Question: at what biaxial strain in the (001) plane is the volume per atom of Si2Ge3SnN8 (Imm2) equal to 10.06 Å³, within 0.02 Å³? Method: PET-OMat-S calculations with UPET. Only the settings -2, -1, 0, +1 and +2 % are available for runs.

At 0 %, the first result is 10.16 Å³.
Because stretching a crystal usually gives it more volume, a value that is too high points to −2 %. That run gives 9.94 Å³.
Draw a straight line through the last two results: it hits the target near −0.9 %. The nearest setting we can use is −1 %, and it gives 10.05 Å³.
This is within the tolerance, so the search stops here.